A target density among crystals of three elements

We search 15 crystals of three elements for one with a density of 2.871 g/cm³, within 0.200 g/cm³. One candidate at a time is calculated with LDA in GPAW.

Below, the candidates are listed together with their mean atomic mass, which is known beforehand.

```
candidate  structure  mean atomic mass (u)
Zn4WO7         F-43m                    46
NbSbBr          P3m1                    98
Ca4SiBr4       P-43m                    56
Ga2AsP           R3m                    61
TaCu3S4        P-43m                    62
Hf2TaC3        P-3m1                    96
TiTaN         P4/nmm                    81
Ga4Se3S         P3m1                    68
In4SbN3        P-43m                    78
GaAlSb2         P3m1                    85
YGaO3         I4/mcm                    41
PtSnS4          P2/m                    74
CuBTe2         I-42d                    82
NaNbN2          R-3m                    36
LaIrGe3         I4mm                   110
```

Among crystals of three elements, a higher mean atomic mass mostly goes with a higher density, as earlier results show. We use this to choose among the candidates.

The first candidate is LaIrGe3. Its density comes out as 9.527 g/cm³. The value exceeds the target, so a crystal with a lower mean atomic mass comes next. For Ca4SiBr4, with 56 u, the result is 2.843 g/cm³. The result lies within the tolerance around the target, which makes this crystal the answer to the search.